The strain normal to the plane of Si3SnO8 (Immm) was to be brought to 1.30 %, within 0.10 %, by choice of the biaxial strain in the (010) plane. The runs used MACE-MPA-0 in MACE. No runs were possible between or beyond the listed settings, which were -3, -1.5, +1.5 and +3 %.

A first run at +1.5 % gave −0.65 %. The next setting, −1.5 %, was chosen on the side indicated by the fact that a crystal that is stretched in a plane usually gets thinner across it, as the value so far was too low. It gave 0.67 %. A straight line through the last two runs reached the target at about −2.9 %. The nearest setting available, −3 %, gave 1.35 %. This was close enough to 1.30 %, and the search was closed after three runs.